# Finding the biaxial strain in the (100) plane that gives Hf3CN2 (P2/m) a chosen density

Using VASP 6.6.1 with r2SCAN, we search for the biaxial strain in the (100) plane at which Hf3CN2 (P2/m) reaches a density of 12.943 g/cm³, within 0.030 g/cm³. Calculations are available only at the following settings: 0, +1, +2 and +3 %.

At 0 %, the first calculation gives 13.496 g/cm³. The value so far is too high. Since stretching a crystal usually lowers its density, the next setting should lie on the side this indicates, so we try +1 %. It gives 13.302 g/cm³. A straight line through the last two runs reaches the target at about +2.9 %. The nearest available setting is +3 %, which gives 12.927 g/cm³. The search therefore ends after three runs, since the result is within the tolerance.